Among 10 crystals that contain niobium, a crystal with an elastic constant C33 of 349.5 GPa, within 20.0 GPa, is sought. Calculations with PET-OMat-S in UPET 0.3.1 are carried out for one candidate after another. The following table lists the candidates together with their formation energy, taken from earlier calculations.

```
candidate          formation energy (eV/atom)
Ta2NbC3 (I4/mmm)                      -0.6032
Zr2Nb2CrC5 (R-3m)                     -0.5204
TaNbMo (P3m1)                         -0.0742
Nb3Al5 (P4/mmm)                       -0.3028
TaNb2C3 (P-3m1)                       -0.5649
Nb4CN2 (I-4m2)                        -0.8195
TiNbCr2N2 (P4mm)                      -0.9025
TaNbCo4 (P-6m2)                       -0.1847
Ta3NbV2N6 (P-6)                       -1.0536
ZrNbN2 (P-3m1)                        -1.1494
```

Among crystals that contain niobium, a higher formation energy has mostly been found together with a lower elastic constant C33 in earlier results, and the selection was guided accordingly. For the first candidate, TiNbCr2N2, a value of 459.9 GPa is found. The last value lies above the target. Moving to a higher formation energy, Ta2NbC3 (-0.6032 eV/atom) is calculated, and 615.4 GPa is obtained. The result for Ta2NbC3 does not follow the rule of thumb and lies further from the target. Other factors besides the formation energy evidently play a part. The search continues. Since the value is too high, a candidate with a higher formation energy is chosen. TaNbMo (-0.0742 eV/atom) gives 238.9 GPa. The straight line through the two latest results indicates a formation energy of about -0.2296 eV/atom. Among those left, TaNbCo4, at -0.1847 eV/atom, is nearest. It yields 348.8 GPa. The target of 349.5 GPa is matched within the tolerance by this crystal, and the search was closed after four runs.